This section finds the biaxial strain in the (001) plane at which SrAg2Si2 (I4/mmm) has an in-plane stress of -1.4 GPa, within 0.2 GPa. The runs use PBEsol in VASP 6.6.1. Values can be obtained at -2, -1, +1 and +2 %, but not in between.

The first setting is +1 %. It gives 1.1 GPa. The result so far is too high. Since more stretching needs more tensile stress, the next setting is -1 %. It gives -1.3 GPa. This lies close enough to the target of -1.4 GPa. The search stops after two runs.